The candidates are 14 crystals of space group C2/m. The goal is a maximum zone-centre phonon frequency without LO shift of 610.57 cm⁻¹, within 20.00 cm⁻¹. Each candidate is calculated separately with PET-OMAD-S in UPET 0.3.1. Earlier calculations provide the starting data. The table lists the volume per atom for each candidate.

| candidate | volume per atom (Å³) |
|---|---|
| Pb6Te2SeS3 | 28.64 |
| Mo6C5 | 10.67 |
| Ge3SnTe4 | 26.86 |
| TaV2MoC4 | 9.69 |
| LaSc4InN6 | 12.55 |
| BaSrAl8 | 22.35 |
| Sr2Nb2O7 | 17.57 |
| LaAg2PS4 | 19.17 |
| MgSn2Pb3Te6 | 31.35 |
| AgAu6 | 16.89 |
| Sn3Sb2Te6 | 31.61 |
| Zr3Hf3N4 | 13.88 |
| Ta6SiC5 | 11.87 |
| Hf3TiNb2N6 | 10.77 |

Earlier results cover crystals of space group C2/m. They show that a larger volume per atom mostly comes with a lower maximum zone-centre phonon frequency without LO shift. The workflow uses this to pick candidates. The search begins with Ta6SiC5, which gives a maximum zone-centre phonon frequency without LO shift of 676.01 cm⁻¹. The value is too high. Zr3Hf3N4 is calculated next, because its volume per atom of 13.88 Å³ is larger. The result is 534.82 cm⁻¹. Fitting a straight line to the last two results gives a volume per atom of about 12.80 Å³. Of the candidates left, LaSc4InN6 is closest, with 12.55 Å³. It yields 603.55 cm⁻¹. Its result matches the target of 610.57 cm⁻¹ within the tolerance. This crystal is the one sought.